Candidates are taken from 12 crystals that contain scandium and calculated one by one with VASP 6.6.1 at the TPSS level, until one has a band gap within 0.100 eV of 0.792 eV.

The formation energy of each candidate is known from earlier calculations:

| candidate | structure | formation energy (eV/atom) |
|---|---|---|
| ScPb2BiO6 | Amm2 | -1.6556 |
| ScInN2 | Pmc2_1 | -0.7961 |
| ScAlN2 | R-3m | -1.6013 |
| YScTaNbO8 | P2 | -3.1446 |
| Sc4CN3 | Pm-3m | -1.5822 |
| Sc2GaInSe6 | P-6m2 | -0.9759 |
| Sc5AlN6 | R32 | -1.7392 |
| ScGa3O6 | Cm | -2.3344 |
| Ca2ScTaO6 | Fm-3m | -3.1347 |
| ScNbPb2O6 | Amm2 | -2.3054 |
| YScTa2O8 | P2 | -3.2434 |
| ScInN2 | R-3m | -0.8704 |

Earlier results for crystals that contain scandium show that those with a higher formation energy mostly have a smaller band gap. This guides the choice of candidates.

1. Candidate 1: ScGa3O6, result 2.753 eV.
2. Since the value is above the target, Sc2GaInSe6 is chosen for its higher formation energy (-0.9759 eV/atom). Result: 0.000 eV.
3. Linear estimate from the last two results: formation energy ≈ -1.3667 eV/atom. Nearest remaining candidate: Sc4CN3 (-1.5822 eV/atom), result 0.000 eV.
4. Since the value is below the target, ScNbPb2O6 is chosen for its lower formation energy (-2.3054 eV/atom). Result: 2.497 eV.
5. A straight line through the last two results puts the target at a formation energy of about -1.8116 eV/atom. Of the candidates left, Sc5AlN6 comes nearest, at -1.7392 eV/atom, and it gives 0.723 eV.

This is the crystal being searched for, and the search ends.